## Tuning the minimum direct gap of Zn2SeS (P-4m2) by biaxial strain in the (110) plane

To find the biaxial strain in the (110) plane at which Zn2SeS (P-4m2) has a minimum direct gap of 1.355 eV within 0.007 eV, runs at several settings are calculated with PBE in VASP. Calculations are available only at -1.5, -0.75, 0, +0.75 and +1.5 %.

A first run at +0.75 % yields 1.414 eV. This is above the target. One run does not show which way to go, so a second run is made at +1.5 %. It gives 1.355 eV. The target is reached within the tolerance, and the search finishes here.